The task in this entry is to find the share of Si replaced by Sn at which the density of Si2GeN4 (I-42d) comes to 5.70 g/cm³, with a tolerance of 0.10 g/cm³. I use LDA in CP2K. I can only run calculations at the following settings: 0, 25, 50, 75 and 100 %.

At 75 % the result is 6.18 g/cm³.

This lies too high, but from one point I cannot tell which way the setting should move. A second run at 100 % gives 6.68 g/cm³.

Drawing a straight line through the two latest results, I expect the target at roughly 51 %. The nearest setting I can use is 50 %. It gives 5.72 g/cm³.

With this value inside the tolerance, the search is complete after three runs.